## Finding the strain along [010] under uniaxial stress that sets the transverse strain of NiPd2RuSi4 (Pm)

The task is to find the strain along [010] under uniaxial stress at which NiPd2RuSi4 (Pm) has a transverse strain of 0.323 %, within 0.030 %. Each trial is a PBEsol calculation in SIESTA 5.4.2. Runs are available at -1, -0.5, +0.5 and +1 % only, so the answer must be sought among these settings.

We begin at +0.5 % and obtain −0.154 %. As the current value is too low and a crystal that is stretched in one direction usually shrinks across it, the search moves to −0.5 %. This gives 0.157 %. The straight line through the last pair of points crosses the target at about −1.03 %, so the next run is at −1 %, the nearest setting. It yields 0.310 %. This meets the target of 0.323 % within the tolerance, and the search ends after three runs.

All of the calculations discussed so far are summarised below, in the order in which they were made.

\begin{tabular}{lr}
\hline
strain (\%) & transverse strain (\%) \\
\hline
0.5 & -0.154 \\
-0.5 & 0.157 \\
-1 & 0.310 \\
\hline
\end{tabular}